A target electron affinity among films that contain indium

Below, 10 films that contain indium are examined one at a time until one has an electron affinity within 0.040 eV of 4.568 eV. Each electron affinity is calculated with PBEsol in VASP 6.6.1.

Earlier calculations give the band gap for every candidate, as shown in the following table.

```
candidate           crystal structure    film  band gap (eV)
ScAlInN3(010)                    Imm2   6.7 Å           1.51
In6SbAs3P2(10-10)                P31m  19.3 Å           0.54
In2CS(11-20)                      R3m   7.6 Å           0.59
Ga2InN3(100)                   Cmc2_1  14.9 Å           1.17
GaIn2N3(11-20)                   P3m1   5.1 Å           0.57
Al3In2As2P3(11-20)                R3m   8.1 Å           1.24
AlIn4As2P3(010)                    Cm   4.2 Å           1.69
AlIn4As5(100)                   I-4m2   4.3 Å           1.45
AlIn2As3(010)                    Imm2  18.9 Å           0.74
GaInN2(010)                    Pmc2_1  11.7 Å           0.53
```

The choice is guided by what earlier results show for films that contain indium: where the band gap is larger, the electron affinity is mostly smaller.

First we calculate Al3In2As2P3(11-20), which gives 4.198 eV. Since the value falls short of the target, AlIn2As3(010) was taken next because of its smaller band gap of 0.74 eV. The result is 4.228 eV. Too low. Moving to a smaller band gap, the search takes GaInN2(010), at 0.53 eV, which returns 4.631 eV. The last two results, joined by a straight line, suggest a band gap of about 0.56 eV. Among those left, GaIn2N3(11-20) (0.57 eV) is closest. The result is 4.578 eV. This crystal meets the target of 4.568 eV, and the search stops after four runs.